Locating the biaxial strain in the (0001) plane at which YGa2 (P6/mmm) attains a required maximum zone-centre phonon frequency without LO shift

Using UPET with PET-OMAD-S, we determined which biaxial strain in the (0001) plane brings the maximum zone-centre phonon frequency without LO shift of YGa2 (P6/mmm) to 261 cm⁻¹, allowing a deviation of 2 cm⁻¹. Runs are available at 0, +1.2, +2.4 and +3.6 % and at no other settings.

At 0 %, the calculated value is 275 cm⁻¹. Since the first run was made at an extreme setting and the value obtained was too high, the remaining settings all lie on one side. Of these, +1.2 % is the next, and it gives 261 cm⁻¹. As this falls within the tolerance, the search stops, having taken two runs in total.